The question is at which thickness of a film with (11-20) faces the mean nearest-neighbour distance of ZrMoCN (P3m1) comes to 2.0690 Å, within 0.0050 Å. It was answered by calculations with PET-OMat-S using UPET. Results can be obtained at 4.5, 6, 7.5 and 9 Å, and at no other settings.

The calculation at 9 Å, the first of the series, gave 2.1202 Å. With the first run placed at the end of the range and its value found to be too high, the settings on one side were excluded. The calculation at 7.5 Å followed and gave 2.1071 Å. Continuing in the same direction, a run was made at 6 Å, which yielded 2.0712 Å. As this falls within the tolerance, no further settings were examined.